The minimum direct gap of O (C2/m) as a function of pressure

For O (C2/m), we search for the pressure that gives a minimum direct gap of 1.01 eV within 0.02 eV. The runs use rev-vdW-DF2 in Quantum ESPRESSO. Calculations are available only at 0, 1.5, 3, 4.5 and 6 GPa.

At 0 GPa, the result is 1.19 eV. The search began at an end of the available settings. That result exceeds the target. The next candidate is 3 GPa, on the only side left. It yields 0.96 eV.

Runs at 0 GPa and 3 GPa bracket the target. We try 1.5 GPa, between them, and obtain 1.05 eV. Between the neighbouring settings 1.5 GPa and 3 GPa, the result passes through the target of 1.01 eV. Neither setting is within the tolerance. The nearest result is 1.05 eV at 1.5 GPa. By linear interpolation, the target would be reached at about 2.2 GPa.